**Identifying, among crystals that contain sulfur, a crystal of given minimum direct gap**

The aim is to identify, among 12 crystals that contain sulfur, a crystal whose minimum direct gap is 3.19 eV within 0.09 eV. Candidates are calculated sequentially with PBE+D4, using VASP. The mean atomic mass of each candidate is already known and is listed below.

| candidate | structure | mean atomic mass (u) |
|---|---|---|
| CaS | rock salt | 36 |
| HgS | P3_221 | 116 |
| MgHgS2 | P3m1 | 72 |
| Rb2S | antifluorite | 68 |
| GaS | P6_3/mmc | 51 |
| Na6S2ClO8F | Fm-3m | 21 |
| Cd3SeS2 | C2 | 80 |
| Na2S | antifluorite | 26 |
| GaInS2 | R3m | 62 |
| Al5AuS8 | F-43m | 42 |
| Hg3SeS2 | C2 | 124 |
| MgCdS2 | R3m | 50 |

Earlier results for crystals that contain sulfur show that those with a higher mean atomic mass mostly have a smaller minimum direct gap. This guides the choice of candidates. The search begins with HgS, which gives 1.25 eV. With the value too low, the next choice is GaInS2, whose mean atomic mass of 62 u is lower. The calculation gives 0.93 eV. Contrary to expectation from the mean atomic mass, the result for GaInS2 is further from the target. The search proceeds with the remaining candidates. Since the value falls short of the target, the search moves to a lower mean atomic mass and takes Na6S2ClO8F (21 u). Its result is 4.90 eV. With the value too high, the next choice is GaS, whose mean atomic mass of 51 u is higher. The calculation gives 1.67 eV. The last two results, taken on a straight line, reach the target at a mean atomic mass of approximately 37 u. The candidate closest to this value is CaS (36 u), for which the result is 3.13 eV. The result agrees with the target of 3.19 eV within the tolerance, and this crystal is therefore the one that was sought.